This search looked for the strain along [100] under uniaxial stress that brought the volume per atom of ScAl3Ga4N8 (Pm) to 11.21 Å³, within 0.01 Å³, using PBEsol calculations in VASP. No runs were possible at settings other than -3, -2, -1 and 0 %.

A first run was made at 0 %, giving 11.37 Å³.
The value so far was too high. Since stretching a crystal usually gives it more volume, the next run used -1 %, which gave 11.32 Å³.
From the last two runs, a linear estimate placed the target near -3.2 %. The closest setting that could be used was -3 %, where the value was 11.21 Å³.
That value was close enough to 11.21 Å³, and the search stopped there, having taken three runs.